The biaxial strain in its plane giving an ionisation energy of 5.058 eV ± 0.020 eV for Ga5InTe6 (single layer) is sought. Runs are made with PBEsol in GPAW. Only the settings -2.4, -1.2, 0, +1.2 and +2.4 % are available for calculation.

A first run at -1.2 % gives 4.923 eV. Too low, but one run does not show which way to go. At 0 %, 5.012 eV is obtained. Right direction, too short a step. A run further on, at +2.4 %, gives 5.181 eV. The last two runs, joined by a straight line, put the target near +0.7 %. At +1.2 %, the nearest available setting, 5.099 eV is obtained. The results for the neighbouring settings 0 % and +1.2 % enclose the target of 5.058 eV, but neither lies within the tolerance, so no suitable setting was found. The nearer of the two is +1.2 %, which gave 5.099 eV. Interpolating linearly, the target is reached at about +0.6 %.